For a set of 12 films that contain cadmium, a candidate with a surface energy of 0.567 J/m², within 0.030 J/m², was sought. The calculations were performed with MACE and MACE-MPA-0, one candidate at a time. Values of the mean nearest-neighbour distance are available from earlier calculations for all candidates and are collected in the following table.

| candidate | crystal structure | film | mean nearest-neighbour distance (Å) |
|---|---|---|---|
| Cd5Se2S3(11-20) | R3m | 8.5 Å | 2.55 |
| MgZn4CdO6(010) | Cm | 10.0 Å | 1.98 |
| CdO(11-20) | wurtzite | 5.5 Å | 2.16 |
| Al2Cd(100) | Immm | 4.3 Å | 2.84 |
| CdCu2Sn(11-20) | P-6m2 | 8.4 Å | 2.60 |
| HgCdTe2(11-20) | P3m1 | 7.0 Å | 2.82 |
| CdSe(10-10) | wurtzite | 3.8 Å | 2.62 |
| Mg3Cd(111) | Cu3Au type | 5.1 Å | 3.15 |
| ZnCd2TeSe2(11-20) | P3m1 | 8.8 Å | 2.58 |
| Mg2CdO3(010) | Immm | 4.4 Å | 2.17 |
| Mg3Zn2CdTe6(10-10) | P31m | 20.1 Å | 2.72 |
| Tl2CdGeTe4(100) | I-42m | 4.2 Å | 2.94 |

Among films that contain cadmium, a larger mean nearest-neighbour distance has been found in earlier results to go mostly with a lower surface energy, and the selection was guided accordingly. The first candidate was CdSe(10-10), for which a surface energy of 0.193 J/m² was obtained. The value being below the target, the next candidate was Mg2CdO3(010), which has a smaller mean nearest-neighbour distance (2.17 Å). It gave 0.574 J/m². Since this result lies within the tolerance, the search was concluded with this crystal.